For CoSe (NiAs type), we want to find the pressure at which the mean nearest-neighbour distance comes to 2.395 Å, within 0.002 Å. We answer this with calculations using PBEsol in VASP. The settings available to us are limited to 0, 2, 4 and 8 GPa, so the search has to stay within these values.

The search starts at 0 GPa, where the result is 2.415 Å. The value so far is too high. We know that pressure usually brings the atoms closer together, so the next setting should lie on the side this points to. We try 2 GPa, which gives 2.405 Å. A linear estimate from the last two runs puts the target at about 4.0 GPa. The nearest setting we can use is 4 GPa, which gives 2.395 Å. That result lies within the tolerance, and we can stop here. The search took three runs.